**Finding the biaxial strain in the (001) plane at which SiO2 (rutile) reaches a set band gap**

Using PBE in the unnamed code, runs at several settings of biaxial strain in the (001) plane are made until the band gap of SiO2 (rutile) lies within 0.030 eV of 4.910 eV. Only the following settings are available: -2, -1, 0, +1 and +2 %.

Starting at 0 %, the result is 5.040 eV.

One run cannot tell which way lowers the value, so the next is at -2 %. It gives 5.362 eV.

Drawing a straight line through the last two results puts the target at about +0.8 %, so +1 % is run next and gives 4.898 eV.

Since this lies within the tolerance of the target value, no further runs are needed.

Below is a summary of all runs, kept in the order in which they were performed.

| strain (%) | band gap (eV) |
|---|---|
| 0 | 5.040 |
| -2 | 5.362 |
| 1 | 4.898 |